## TiO2 (P6_3/mmc): adjusting share of Ti replaced by Sn to reach a given lattice parameter c

At what share of Ti replaced by Sn does the lattice parameter c of TiO2 (P6_3/mmc) reach 9.7748 Å, within 0.0300 Å? We answer this with MACE-MPA-0 calculations in MACE 0.3.16. Calculations can only be run at the following settings: 0, 25, 50, 75 and 100 %.

We started at 100 %, which gives 10.3605 Å. Starting from an extreme setting gave a value above the target. That leaves only the settings on one side, and 75 % comes next, at 10.2292 Å. The change was in the right direction but too small, so the next run is at 50 %, giving 10.0547 Å. The last two points, joined by a straight line, meet the target at about 10 %. We used 0 %, the nearest setting, which gives 9.7796 Å. That meets the tolerance, and the search finishes after four runs.